The goal is a minimum direct gap of 3.4 eV, with a tolerance of 0.2 eV. We go through 15 crystals of four elements one at a time and calculate the minimum direct gap with HSE06@PBE in GPAW 26.7.0. Before these calculations, we relax all crystal structures with r2SCAN. We already know the mean atomic mass of each candidate. The values follow.

| candidate | structure | mean atomic mass (u) |
|---|---|---|
| Na2TaNbO6 | R3 | 42 |
| MgHfIn2O6 | P-3m1 | 53 |
| Na2LaYO4 | C2/m | 42 |
| NaSrIn3P4 | P-43m | 64 |
| LuAlGa2O6 | R3 | 44 |
| BeCd5Se3S3 | P3m1 | 75 |
| HfSnS3O | Cm | 68 |
| NaLaSn2O6 | P4/mmm | 50 |
| NaSb3H2O9 | P-1 | 36 |
| Al3Ga2In3N8 | Pm | 42 |
| MgZnCdO3 | Cm | 42 |
| CaSn2PbO6 | Fm-3m | 58 |
| Sr2TaInO6 | I4/m | 57 |
| MgCdW2O8 | P2 | 53 |
| NaP3H2O9 | P-1 | 17 |

The search draws on earlier results for crystals of four elements, which show that a higher mean atomic mass mostly comes with a smaller minimum direct gap.

1. The search begins with MgCdW2O8. Its minimum direct gap comes out at 5.0 eV.
2. Since the value is too high, the next choice is NaSrIn3P4, with a higher mean atomic mass of 64 u. The calculation returns 0.9 eV.
3. A linear estimate from the last two results points to a mean atomic mass near 57 u. The closest remaining candidate is Sr2TaInO6, at 57 u, and it yields 6.1 eV.
4. The last two results suggest, by a linear estimate, a mean atomic mass of about 61 u, so the next candidate is CaSn2PbO6 (58 u). Its result is 3.4 eV.

This crystal is the one the search looks for, so the search ends here.